The aim is to find, among 12 crystals of two elements, a crystal whose shear modulus is 65 GPa to within 2 GPa. The shear modulus was computed with LDA in CP2K, one candidate at a time.

Below, the candidates are listed together with their mean nearest-neighbour distance from earlier calculations.

\begin{tabular}{lrr}
\hline
candidate & structure & mean nearest-neighbour distance (Å) \\
\hline
AlCd & R-3m & 2.930 \\
LaAs & zinc blende & 2.896 \\
Si5C & P3m1 & 2.105 \\
Si5Ge & Imm2 & 2.337 \\
SnSe2 & P6\_3mc & 2.701 \\
ZnS & P6\_222 & 2.336 \\
TiC & rock salt & 2.128 \\
ScN & zinc blende & 2.080 \\
Sc2Se3 & R-3m & 2.611 \\
InN & wurtzite & 2.147 \\
CaGe2 & R-3m & 2.682 \\
MnSe & NiAs type & 2.586 \\
\hline
\end{tabular}

In earlier results for crystals of two elements, the mean nearest-neighbour distance and the shear modulus mostly move in opposite directions, so that a larger mean nearest-neighbour distance goes with a lower shear modulus. We use this to pick candidates.

The first candidate is LaAs, whose shear modulus comes out as 4 GPa.

The value lies below the target. A crystal with a smaller mean nearest-neighbour distance is therefore next: MnSe, whose mean nearest-neighbour distance is 2.586 Å. It gives 39 GPa.

The linear estimate based on the last two results is a mean nearest-neighbour distance of about 2.356 Å. We therefore calculated Si5Ge, whose mean nearest-neighbour distance of 2.337 Å is the closest among those left, and obtained 65 GPa.

With this result, the crystal is identified after three runs.